### The Young's modulus of crystals that contain titanium: a screening

We search 13 crystals that contain titanium for one whose Young's modulus equals 60.2 GPa within 9.0 GPa. Each candidate in turn gets a calculation with PW91 in SIESTA 5.4.2.

The table below lists the volume per atom of every candidate, taken from earlier calculations.

```
candidate          structure  volume per atom (Å³)
BaTiO3      cubic perovskite                12.985
Ti2Pt2SiGe             P-4m2                17.590
SrTiO3      cubic perovskite                12.155
Ti3Au             Cu3Au type                16.901
Li4Zr3Ti                I4mm                20.824
TiZn                    R-3m                15.824
TiWCN                    R3m                10.251
PbTiO3      cubic perovskite                12.462
Li4ZrTi3                I4mm                19.120
TiAu               CsCl type                17.472
BaCaTi2O6               P4mm                12.621
TiIrO4                  Cmmm                10.840
CaTiO3      cubic perovskite                11.677
```

Among crystals that contain titanium, a larger volume per atom mostly goes with a lower Young's modulus, as earlier results show. The search uses this to choose its candidates.

1. For Ti3Au, the first candidate, the calculated Young's modulus is 71.7 GPa.
2. Since the value is too high, we choose TiAu, with a larger volume per atom of 17.472 Å³. The calculation gives 65.9 GPa.

This value meets the target of 60.2 GPa, so the search has found its crystal.